At which thickness of a film with (11-20) faces does the ionisation energy of Al2SbAs (R3m) reach 5.385 eV, within 0.020 eV? We answer this with WC calculations in PySCF 2.15.1. The crystal structures were relaxed beforehand with r2SCAN. Runs are only possible at the settings 4.2, 6.3, 8.4 and 10.5 Å.

At 8.4 Å, the calculation gives 4.990 eV.

The value is too low. With a single point the direction is unclear, so we try 10.5 Å, which gives 4.894 eV.

That moved away from the target. We turn around and run at 6.3 Å, which gives 5.029 eV.

The direction was right, the step too short. At 4.2 Å, further on, the result is 5.373 eV.

The result lies within the tolerance, and the search ends after four runs.